Which biaxial strain in the (001) plane gives TaNbO5 (P2_1/m) the effective electron mass we want?

In this exercise, we look for the biaxial strain in the (001) plane at which TaNbO5 (P2_1/m) has an effective electron mass of 0.383 mₑ, to within 0.007 mₑ. The calculations use PBEsol in VASP. The settings you can choose from are -4.5, -3, -1.5 and 0 %, and nothing in between can be run.

The first run, at 0 %, gives 0.563 mₑ. Our first run sat at the end of the range of settings, and its value came out too high. Only settings on one side remain, so we try -3 % next, which gives 0.401 mₑ. The result moved the right way without reaching the target. A run further on, at -4.5 %, gives 0.384 mₑ. That is close enough to the target of 0.383 mₑ, and we stop after three runs.